Runs with PBE+D3(BJ) in GPAW 26.7.0 were carried out on AlAuSe2 (Pmn2_1) to find the strain along [100] under uniaxial stress that gives a uniaxial stress of 1.4 GPa, within 0.2 GPa. For this question, results can be obtained at -2.4, -1.2, +1.2 and +2.4 % only.

A first run was made at -1.2 %, giving -0.9 GPa. It is known that more stretching needs more tensile stress. As the current value is too low, +1.2 % is chosen for the next run, and a value of 0.9 GPa is obtained. A linear estimate from the last two runs places the target near +1.9 %. The closest available setting is +2.4 %, where 1.7 GPa was obtained. No available setting meets the tolerance. The results for the neighbouring settings +1.2 % and +2.4 % enclose the target of 1.4 GPa, and the closer of the two is obtained with +2.4 %, at 1.7 GPa. Linear interpolation between them places the target at about +1.9 %.

All completed runs are given in the following table, listed in the order in which they were made.

| strain (%) | uniaxial stress (GPa) |
|---|---|
| -1.2 | -0.9 |
| 1.2 | 0.9 |
| 2.4 | 1.7 |